The target is an electron affinity of 1.5 eV, within 0.1 eV. There are 10 films with (110) faces to choose from. Candidates are calculated one by one, using HSE06+D3(BJ) in VASP. Before these calculations, the structures were relaxed. The method for that step was PBEsol.

Earlier calculations give the band gap of each candidate. The table lists them.

```
candidate      crystal structure                     film  band gap (eV)
GaCuSe2(110)               I-42d                    7.9 Å           2.18
LiCl(110)              rock salt                    3.6 Å           6.46
Zn5S3O2(110)                   –   10 Å, O at the surface           2.50
SrTe(110)              rock salt                    4.7 Å           2.98
Zn5Se2S3(110)                  –  10 Å, Se at the surface           3.25
LiAsSe2(110)                C2/m                    5.4 Å           0.66
InAs(110)            zinc blende                    8.6 Å           1.53
AlSb(110)            zinc blende                    4.4 Å           2.03
CuI(110)             zinc blende                    8.4 Å           3.09
SiC(110)             zinc blende          9.2 Å, H-capped           2.98
```

For films with (110) faces, earlier results link two properties. When the band gap is larger, the electron affinity is mostly smaller. The search follows this trend. Start with AlSb(110). The calculation gives 3.6 eV. That is too high. So the next crystal should have a larger band gap. The choice is LiCl(110), with a band gap of 6.46 eV. It gives 1.5 eV. The search ends here. This crystal is the one sought.